The aim is to find the strain along [1-100] under uniaxial stress that brings the uniaxial stress of Pd3P2S8 (P-3m1) to 0.3 GPa, within 0.1 GPa. This is done by a sequence of calculations with PBE+D3(BJ) in GPAW 26.7.0. The settings open to calculation are restricted to -3, -1.5, +1.5 and +3 %.

The search is begun at +3 %, where 0.6 GPa is obtained.
The value obtained so far is too high. Since more stretching needs more tensile stress, the next run is made at +1.5 %, which gives 0.3 GPa.
This is within the tolerance, and the search ends.